**Searching crystals that contain germanium for a target longitudinal speed of sound**

Which of these 10 crystals that contain germanium reaches a longitudinal speed of sound of 6.2 km/s, to within 0.2 km/s? To find out, we run AM05 calculations in SIESTA, one crystal after another. Each candidate's mean atomic mass is available from the outset and is listed below.

```
candidate	structure	mean atomic mass (u)
LiAlGe	half-Heusler	35.52
MgGeN2	R3m	31.24
KGeI2Br	P4/mmm	89.09
Ge3SeS2	P-3m1	60.16
Ba3GeO	Pm-3m	100.12
TaGe	rock salt	126.79
Ba6GeSnO2	Fm-3m	104.73
GeSn2S3	P-3m1	67.70
SiGeO4	F-43m	27.45
GeO2	rutile	34.88
```

Earlier results for crystals that contain germanium show that those with a higher mean atomic mass mostly have a lower longitudinal speed of sound. This guides which candidate to try next. The first candidate is Ge3SeS2, and its longitudinal speed of sound comes out at 5.2 km/s. We need to go up, so we try LiAlGe, whose mean atomic mass of 35.52 u is lower. The calculation gives 6.3 km/s. That matches 6.2 km/s within the tolerance, so this crystal is the one, found after two runs.